We want to find the share of La replaced by Y at which La3LuO6 (Cm) has an effective electron mass of 1.428 mₑ, allowing 0.030 mₑ either way. Each run is a calculation with PBE in VASP 6.6.1. Runs are available at 0, 33.3, 66.7 and 100 % and at no other settings.

Our starting point is 66.7 %, which gives 1.380 mₑ. This falls short of the target. To find out which way to move, we make a second run at 0 %, which gives 2.371 mₑ. The target lies between the results at 0 % and 66.7 %, so we try 33.3 %, which lies between them. It gives 1.447 mₑ. This result is close enough to the target, so the search stops after three runs. Exactly 1.428 mₑ would come at roughly 42.8 %, as interpolation between the runs shows.